Share of Zn replaced by Mg as a route to a target energy of mixing in Zn4SeS3 (Pmm2)

At which share of Zn replaced by Mg does the energy of mixing of Zn4SeS3 (Pmm2) reach 0.5 meV/atom, within 0.9 meV/atom? Calculations with r2SCAN in GPAW answer this. Runs could be performed at 0, 25, 50 and 75 % and at no other settings.

The search begins at 75 %, which gives 17.9 meV/atom. With the first run placed at the extreme end of the range and its result too high, the search could only move in one direction. 25 % was therefore tried next, giving 10.9 meV/atom. The last step went the right way but not far enough, so the next run is at 0 %, further on. It gives 0.0 meV/atom. That result is within the tolerance, and no further runs were needed.